The aim of this search is to find the biaxial strain in the (110) plane at which the maximum atomic spin moment of MnIr (P4/mmm) reaches 2.58 μB, within 0.02 μB. Each run is a PBE calculation in SIESTA 5.4.2. No run can be made at settings other than -2.4, -1.2, 0, +1.2 and +2.4 %.

The search starts at 0 %, where the result is 2.42 μB.

This is below the target, and a single run does not show which way to move, so a second run is made at +1.2 %. It gives 2.50 μB.

The last two results define a straight line that reaches the target at about +2.4 %. Since the closest setting available is +2.4 %, the next run uses it and gives 2.59 μB.

That is close enough to the target of 2.58 μB, and the search stops after three runs.